The aim is to find the shear strain between [100] and [001] at which the Fermi velocity of NbSi2 (I4/mmm) comes to 6.65 ×10⁵ m/s, within 0.02 ×10⁵ m/s. Calculations with LDA in Quantum ESPRESSO are used for this. Only the settings 0, +2.25, +4.5 and +6.75 % are available for runs.

Starting at 0 %, the result is 6.76 ×10⁵ m/s. The first value, obtained at the extreme setting, exceeds the target. Only one side is left open, and the next run, with +2.25 %, gives 6.71 ×10⁵ m/s. Drawing a straight line through the last two results places the target at about +4.9 %. The run is made at +4.5 %, the nearest setting, and gives 6.62 ×10⁵ m/s. Since +2.25 % and +4.5 % are neighbours among the available settings and bracket the target of 6.65 ×10⁵ m/s without either meeting the tolerance, no suitable setting exists. The better of the pair is +4.5 %, which gives 6.62 ×10⁵ m/s. A linear fit between the two results puts the crossing at about +3.7 %.

The table below records each run in the order performed.

```
strain (%)	mean Fermi velocity (×10⁵ m/s)
0	6.76
2.25	6.71
4.5	6.62
```